# GaIn5N6 (P3m1) and the strain along [11-20] under uniaxial stress needed for a target mean nearest-neighbour distance

At which strain along [11-20] under uniaxial stress does the mean nearest-neighbour distance of GaIn5N6 (P3m1) reach 2.108 Å, within 0.001 Å? Calculations with PBEsol in SIESTA 5.4.2 answer this. Only the settings -3, -2, -1 and 0 % are available for calculation.

Starting at 0 %, we get 2.115 Å. So far the result is too high, and physics points the way: stretching a crystal usually moves its atoms apart. The search therefore tries −1 % and obtains 2.111 Å.

A linear estimate from the last two results points to about −1.8 %. We run the closest setting, −2 %, and get 2.108 Å. The value falls inside the tolerance around the target, which ends the search after three runs.